The question is which pressure brings the density of Co2Sn3Pb (Fmm2) to 10.62 g/cm³, within 0.03 g/cm³. Each run uses PBEsol in the unnamed code. The search is limited to runs at 0, 2, 4, 6 and 8 GPa.

Starting at 0 GPa gives 10.28 g/cm³. Because pressure raises the density, a value that is too low points to 4 GPa. That setting gives 10.63 g/cm³.

The result lies within tolerance, and the search is complete after two runs. By interpolation, about 3.89 GPa would give exactly 10.62 g/cm³.